### Finding the share of Sr replaced by Ba that gives Sr2I2O (Ibam) a chosen Poisson's ratio

What share of Sr replaced by Ba brings the Poisson's ratio of Sr2I2O (Ibam) to 0.3564? We accept anything within 0.0020 and find it with MACE-MPA-0 calculations in MACE. The list of possible settings is short: 25, 50, 75 and 100 %. Nothing outside that list can be run.

A first run at 75 % gives 0.3321. Too low so far, and one run doesn't tell us the direction. We try 25 % next and get 0.3559. This is close enough to 0.3564, and we can stop after two runs.